Which biaxial strain in its plane gives W2SeS3 (single layer) a film height of 3.263 Å, within 0.004 Å? Calculations with PBE, carried out in CP2K 2026.2, settle this. The accessible settings are limited to -2, -1, 0, +1 and +2 %.

The first setting tried is −1 %. It gives 3.328 Å. This value is too high. One run does not show which way to move, so a second run is made at −2 %. It gives 3.351 Å.

The last two runs define a straight line that meets the target at roughly +1.8 %. The setting +2 % lies closest to this. It gives 3.263 Å. With this value the target is reached within the tolerance. The search is complete.